This search finds the biaxial strain in the (001) plane for which the density of HfTiSiGe (P2_1/m) equals 8.300 g/cm³ within 0.010 g/cm³. Calculations: PBEsol, VASP. The search is limited to 0, +0.8, +1.6 and +2.4 %. Runs at other settings are not possible.

We start at +0.8 %. The result is 8.325 g/cm³. Because stretching a crystal usually lowers its density, a result that is too high calls for a move toward +1.6 %. That run gives 8.254 g/cm³. Neighbouring settings +0.8 % and +1.6 % bracket the target of 8.300 g/cm³. Neither result is close enough. The nearer one is +0.8 %, with 8.325 g/cm³. A straight line between them meets the target at about +1.08 %.